At which pressure does the lattice parameter b of Al2Ga2Sb3P (Amm2) reach 8.4396 Å, within 0.0050 Å? Calculations with PBEsol in VASP 6.6.1 answer this. Runs are possible only at 0, 0.5, 1 and 1.5 GPa.

Starting at 0 GPa yields 8.4480 Å. Next is 1 GPa, chosen because pressure usually shortens the lattice parameters and the value so far is too high. It gives 8.4022 Å. Since 0 GPa and 1 GPa bracket the target, 0.5 GPa is tried next and yields 8.4251 Å. Outcome: no setting qualifies. The target, 8.4396 Å, sits between the results for the adjacent settings 0 GPa and 0.5 GPa, and both miss the tolerance. Best is 0 GPa, at 8.4480 Å. A linear estimate places the target near 0.18 GPa.